# Screening crystals of two elements by density

This search runs through 13 crystals of two elements, one calculation at a time, until one has a density of 13.679 g/cm³, within 0.400 g/cm³. All calculations use SevenNet-l3i5 in SevenNet 0.13.0.

The mean atomic mass needs no new calculation, since it is known for every candidate. Here it is.

```json
[
  {"candidate": "Pt2Sn", "structure": "I4/mmm", "mean atomic mass (u)": 169.62},
  {"candidate": "MgH2", "structure": "Pbcn", "mean atomic mass (u)": 8.77},
  {"candidate": "ScNi2", "structure": "cubic Laves", "mean atomic mass (u)": 54.11},
  {"candidate": "NbP", "structure": "WC type", "mean atomic mass (u)": 61.94},
  {"candidate": "IrSi", "structure": "CsCl type", "mean atomic mass (u)": 110.15},
  {"candidate": "PtSn", "structure": "CsCl type", "mean atomic mass (u)": 156.90},
  {"candidate": "ZrCu", "structure": "Cm", "mean atomic mass (u)": 77.39},
  {"candidate": "HfO2", "structure": "fluorite", "mean atomic mass (u)": 70.16},
  {"candidate": "RhGe", "structure": "Pnma", "mean atomic mass (u)": 87.77},
  {"candidate": "Ni2Pd", "structure": "CdI2 type", "mean atomic mass (u)": 74.60},
  {"candidate": "GeO2", "structure": "Ima2", "mean atomic mass (u)": 34.88},
  {"candidate": "Mo2B", "structure": "I4/mcm", "mean atomic mass (u)": 67.57},
  {"candidate": "FeNi", "structure": "CsCl type", "mean atomic mass (u)": 57.27}
]
```

Previous results for crystals of two elements point to a pattern. Those with a higher mean atomic mass tend to have a higher density, and this pattern steers the search.

The first candidate is Pt2Sn, whose density comes out at 14.203 g/cm³. To bring the value down toward the target, we take PtSn, with a lower mean atomic mass of 156.90 u. Its result is 13.489 g/cm³. This result is within the tolerance, and so this crystal is the answer to the search.